Worked example: the biaxial strain in the (001) plane at which Si7C (Cm) reaches a given mean nearest-neighbour distance

At what biaxial strain in the (001) plane does the mean nearest-neighbour distance of Si7C (Cm) reach 2.1284 Å, to within 0.0010 Å? We answer this with calculations using PBEsol in the unnamed plane-wave code. The calculations can be carried out only at the following settings: -1.5, -0.75, 0, +0.75 and +1.5 %.

At +0.75 % the calculation gives 2.1349 Å.

As the current value is too high and stretching a crystal usually moves its atoms apart, the search moves to −0.75 %. This gives 2.1222 Å.

A straight line through the last two runs reaches the target at about −0.02 %. The nearest available setting is 0 %, which gives 2.1287 Å.

This is within the tolerance, so the search stops here.